This report tracks a search for the strain along [0001] under uniaxial stress that brings the electron mean free path at 300 K of MgB2 (P6/mmm) to 19.7 nm within 0.1 nm, using r2SCAN in the unnamed code. Only the settings -1.6, -0.8, 0, +0.8 and +1.6 % are available for runs.

At 0 %, the first run gives 18.5 nm.

The value is too low. With one run the direction is unknown, so we try +1.6 %, which gives 17.4 nm.

By a straight line through the last two points, the target lies near -1.75 %. At -1.6 %, the closest available, the result is 19.7 nm.

The result meets the target of 19.7 nm within tolerance, and the search is complete.